The pressure at which CaF2 (fluorite) reaches the wanted transverse speed of sound

To find the pressure at which CaF2 (fluorite) has a transverse speed of sound of 3.706 km/s (within 0.010 km/s), I did a series of PBEsol runs with VASP. Bear in mind that the only settings available for runs are 0, 4, 8 and 16 GPa.

The first run, at 0 GPa, gave 3.598 km/s.
The opening run took the setting at one limit of the range and fell short. Every remaining candidate therefore lay on one side, and 8 GPa came next, giving 3.730 km/s.
The target lies between the results at 0 GPa and 8 GPa, so the next run was at 4 GPa, in between. It gave 3.679 km/s.
None of the available settings gets within the tolerance. The target of 3.706 km/s sits between the results for 4 GPa and 8 GPa, adjacent settings, and the better of them is 8 GPa with 3.730 km/s. A linear interpolation suggests the target would be reached at about 6.1 GPa.

In case it's useful, here is the full set of runs, in the order they were done.

```
pressure (GPa)  transverse speed of sound (km/s)
0                                          3.598
8                                          3.730
4                                          3.679
```